At which biaxial strain in its plane does the film height of GaTe (single layer) reach 5.06 Å, within 0.01 Å? This is answered by calculations with PBEsol in ABINIT 10.8.3. Within this protocol, a run can be made at each of -2.4, -1.2, 0, +1.2 and +2.4 %, and at no setting outside this list.

At 0 %, the starting point, the calculation gives 4.97 Å.
The result falls short of the target. With only one run the direction is unclear, so +2.4 % is tried as a second point and gives 4.89 Å.
A straight line through the last two runs reaches the target at about -2.7 %. The nearest available setting is -2.4 %, which gives 5.06 Å.
The deviation from the target is now within the tolerance. The search therefore ends after three runs.